Choice of pressure to reach a specified lattice parameter c for MnZnAlCu (P4mm)

For MnZnAlCu (P4mm), the pressure is sought at which the lattice parameter c equals 6.8860 Å within 0.0100 Å. The search uses MACE-MPA-0 as implemented in MACE. Only the settings 0, 4, 8 and 12 GPa are available for these runs.

A first calculation at 0 GPa returns 7.0517 Å.

It is known that pressure usually shortens the lattice parameters. With the present value too high, the search therefore moves to 4 GPa, which returns 6.9641 Å.

The last two points, joined by a straight line, meet the target at around 7.6 GPa. Taking the nearest available setting, 8 GPa, the result is 6.9042 Å.

Continuing in the same direction, since the last step did not go far enough, a run at 12 GPa gives 6.8533 Å.

No setting meets the tolerance. The target of 6.8860 Å lies between the results for the neighbouring settings 8 GPa and 12 GPa, but neither is close enough. The nearer is 8 GPa, at 6.9042 Å. A straight line between the two results reaches the target at about 9.4 GPa.